From a pool of 15 crystals of space group C2/m, one candidate at a time is calculated with HSE06@PBE in GPAW, with the goal of finding a band gap of 6.33 eV to within 0.20 eV. All structures had been optimised with LDA before the present calculations. For each candidate, the mean atomic mass is available in advance and is shown below.

```
candidate      mean atomic mass (u)
HfGe3O8                          44
Si5Sn                            43
SiGe4                            64
Ga4Hg11P4Cl16                    91
Si3GeO8                          24
Li3AlGa2O6                       24
Ge3SnO8                          39
ZnSnO3                           46
Ga2O3                            37
Li2HfO3                          40
Li5AuCl6                         37
AlInO3                           38
MgZnO2                           30
Ta2O5                            63
HfSn3O8                          55
```

For crystals of space group C2/m, earlier data suggest that the band gap is mostly smaller where the mean atomic mass is higher, which is used to direct the search.

For the first candidate, Ga4Hg11P4Cl16, the calculated band gap is 2.90 eV. The result is below the target, so HfSn3O8, with a lower mean atomic mass of 55 u, is calculated next and gives 3.96 eV. As this falls short of the target, a crystal with a lower mean atomic mass is chosen next: Si3GeO8, with 24 u, which gives 6.22 eV. The result agrees with 6.33 eV within the tolerance, so this crystal is the one sought.